Using r2SCAN in VASP, I search for the strain along [1-100] under uniaxial stress at which the mean nearest-neighbour distance of Zn8Se3S5 (P3m1) equals 2.3600 Å, within 0.0004 Å. The settings at which I am able to carry out runs are -2, -1, 0, +1 and +2 %.

At 0 % the calculation gives 2.3568 Å. My result is too low at this point. Since stretching a crystal usually moves its atoms apart, the next setting should be +1 %. It gives 2.3587 Å.

Fitting a straight line through the two latest runs, I estimate +1.7 %. At +2 %, the closest setting available, the value is 2.3602 Å. With this I have reached 2.3600 Å within the tolerance, after three runs in all.